The question now is at which biaxial strain in the (001) plane the density of Ba2TiSi2O8 (P4bm) reaches 4.076 g/cm³, to within 0.010 g/cm³. I answer it with PBE calculations in VASP. My calculations are limited to the following settings: 0, +1.5, +3 and +4.5 %.

The first run, at 0 %, gives 4.282 g/cm³. I have a value that is too high. Because stretching a crystal usually lowers its density, the next setting to try is +1.5 %, and it yields 4.211 g/cm³. A linear estimate based on the last two runs points to about +4.4 %. At +4.5 %, the nearest available setting, the result is 4.074 g/cm³. This is close enough to the target of 4.076 g/cm³, and the search ends after three runs.